**Screening crystals that contain cadmium for a chosen band gap**

The question in this part is which of 13 crystals that contain cadmium has a band gap of 0.95 eV, within 0.06 eV, where the band gap is calculated for one candidate at a time with PBEsol in Elk 10.4.9. For the structures, I used geometries that had been relaxed earlier with PBE.

For each candidate, the mean atomic mass is already known, as shown in the table below.

| candidate | mean atomic mass (u) |
|---|---|
| GaCd2CuSe4 (I-42m) | 84.25 |
| Cd2TeSe (P-4m2) | 107.85 |
| InCd3 (Cu3Au type) | 113.01 |
| Cd2SeS (P3m1) | 83.96 |
| CdF2 (fluorite) | 50.14 |
| Cd2SnSe3 (P-3m1) | 96.74 |
| In2Cd (antifluorite) | 114.02 |
| Li2CdSiTe4 (I-4) | 83.10 |
| Mg2Cd2AgAu (P-6m2) | 96.38 |
| ZnCdTe2 (R3m) | 108.25 |
| CdS (P6_3mc) | 72.23 |
| CdHgTeS (P3m1) | 118.16 |
| Cd3TeS2 (I-4m2) | 88.16 |

Among crystals that contain cadmium, previous results suggest that when the mean atomic mass is higher, the band gap is mostly smaller, so this relation was used to select candidates.

Starting with ZnCdTe2, the band gap comes out as 0.52 eV.

Since the result is too low, I chose a crystal with a lower mean atomic mass next, namely Cd2SnSe3 (96.74 u), and it gives 0.00 eV.

The value for Cd2SnSe3 moved away from the target instead of toward it, so the mean atomic mass is not the whole story, and further candidates were tried. Because the last result is too low, CdS was taken next, as its mean atomic mass of 72.23 u is lower, and the calculation gives 0.93 eV.

As this falls within the allowed deviation from 0.95 eV, this crystal is the one that was sought, and the search stopped here.